## Finding the biaxial strain in the (010) plane that gives Ta2WMoS8 (Pmm2) a chosen volume per atom

Which biaxial strain in the (010) plane gives Ta2WMoS8 (Pmm2) a volume per atom of 18.388 Å³? A deviation of up to 0.050 Å³ is accepted. The volume per atom is calculated with r2SCAN+D3(BJ) in VASP. The available settings are -3, -2, -1 and 0 %. No others can be computed.

The first run, at 0 %, gives 18.701 Å³. The value so far is too high. Since stretching a crystal usually gives it more volume, the next setting is -1 %. It gives 18.366 Å³. The target is 18.388 Å³, and this result lies within the tolerance. We stop here. For exactly 18.388 Å³, interpolation suggests about -0.93 %.